Target: a volume per atom of 9.973 Å³ (tolerance 0.030 Å³) for HfTi3N4 (C2/m), adjusted through the biaxial strain in the (100) plane. Method: PBE, CP2K. Within this data set, the setting takes the values -2.4, -1.2, 0, +1.2 and +2.4 % only.

The first run, at 0 %, gives 10.148 Å³. It is known that stretching a crystal usually gives it more volume. As the value so far is too high, the next run used -2.4 % and yielded 9.832 Å³.

From a straight line through the previous two runs, the target is expected at about -1.3 %. The next run was therefore made at -1.2 % and gives 9.988 Å³. This value lies within the tolerance of the target, and the search stops here.